Candidates for a given transverse speed of sound among crystals of space group Imma

The question addressed is which of 11 crystals of space group Imma has a transverse speed of sound of 1.6 km/s, within 0.1 km/s. The transverse speed of sound is calculated one candidate at a time with PET-OMat-S in UPET. For each candidate, the mean nearest-neighbour distance has been determined in earlier calculations. These values are collected in the table below.

| candidate | mean nearest-neighbour distance (Å) |
|---|---|
| MnFeNi5Pt | 2.502 |
| LiSbTe2 | 3.039 |
| Co2PtO4 | 2.023 |
| NbVC2 | 2.152 |
| Li2PtP2O7 | 1.654 |
| ScVW | 2.792 |
| TiTaMo | 2.743 |
| SrPdPt | 2.945 |
| KPbP | 3.246 |
| MnAlInCo | 2.667 |
| AlCoCu | 2.487 |

For crystals of space group Imma, it is known from earlier results that a larger mean nearest-neighbour distance mostly goes with a lower transverse speed of sound. Candidates are chosen with this in mind. A first calculation was made for MnFeNi5Pt, giving 3.0 km/s. The last result lies above the target, which points to a crystal with a larger mean nearest-neighbour distance. LiSbTe2, at 3.039 Å, produces 1.9 km/s. A linear estimate from the last two results places the target near a mean nearest-neighbour distance of 3.185 Å. The closest remaining candidate is KPbP, at 3.246 Å, for which 1.6 km/s was obtained. This crystal is therefore taken to be the one sought, and the search is concluded after three runs.